We calculate the mean nearest-neighbour distance of NbO2 (I4_1/amd) with PBE in Quantum ESPRESSO 7.5 at several values of the biaxial strain in the (001) plane until it equals 1.9877 Å within 0.0020 Å. The calculations can be run at -1.5, -1, -0.5 and 0 % and at no other setting.

A first run at 0 % yields 2.0191 Å.

Stretching a crystal usually moves its atoms apart. With the value too high, the search moves to −0.5 %, which gives 2.0090 Å.

A straight line through the last two runs reaches the target near −1.55 %. The nearest available setting, −1.5 %, gives 1.9888 Å.

This matches 1.9877 Å within the tolerance. The search ends after three runs.